Which biaxial strain in its plane gives MgSnSeS (single layer) a maximum zone-centre phonon frequency without LO shift of 404 cm⁻¹, within 2 cm⁻¹? Runs with PBEsol in GPAW are used to find it. Runs are available only at 0, +0.75, +1.5 and +2.25 %.

The first run, at 0 %, gives 446 cm⁻¹. The starting setting was the most extreme one available. Its value exceeded the target. Settings on the far side do not exist, so the search moved the other way. With +1.5 %, the value is 417 cm⁻¹.

A linear estimate from the last two runs puts the target near +2.17 %. The closest setting is +2.25 %, which gives 403 cm⁻¹. No further runs are needed. The tolerance is met.